Search across 10 crystals that contain bromine. Target maximum zone-centre phonon frequency without LO shift: 821.88 cm⁻¹ ± 20.00 cm⁻¹. Each candidate is run with PET-MAD-S 1.6 in UPET.

Candidates with their known mean atomic mass:

```
candidate         mean atomic mass (u)
Ba2MgBr6 (P-3m1)                    86
Rb4PBr (P-6m2)                      75
Tl3Br2Cl (P-6m2)                   135
RbBr2Cl (P4/mmm)                    70
Sn2BrNF4 (Pmmm)                     51
In4Br3Cl (Cmmm)                     92
NaBBr4 (Cmcm)                       59
KTiPBr2 (P-6m2)                     56
Tl2BrCl (P4/mmm)                   131
NaSr2SiBr (P4mm)                    61
```

For crystals that contain bromine, a higher mean atomic mass has mostly gone with a lower maximum zone-centre phonon frequency without LO shift in earlier results. That trend steers the selection. The first crystal calculated is Ba2MgBr6, with a maximum zone-centre phonon frequency without LO shift of 303.60 cm⁻¹. The result is below target, so Sn2BrNF4, with a lower mean atomic mass of 51 u, is next. It gives 808.93 cm⁻¹. Target met. This crystal ends the search after two runs.